**Search for the thickness of a hydrogen-capped film with (001) faces that gives Si (diamond) a target band gap**

The question is at which thickness of a hydrogen-capped film with (001) faces the band gap of Si (diamond) reaches 2.306 eV, within 0.060 eV. Calculations with PBE in GPAW answer it. The set of accessible settings is limited to 4.1, 6.8, 9.6 and 12.3 Å.

The first run is made at 6.8 Å. It gives 1.696 eV. The value falls short of the target. One result does not fix the direction. A second run at 12.3 Å yields 1.123 eV. Turning around, the next run is at 4.1 Å. The result is 2.304 eV. The tolerance is met. The search concludes with three runs in total.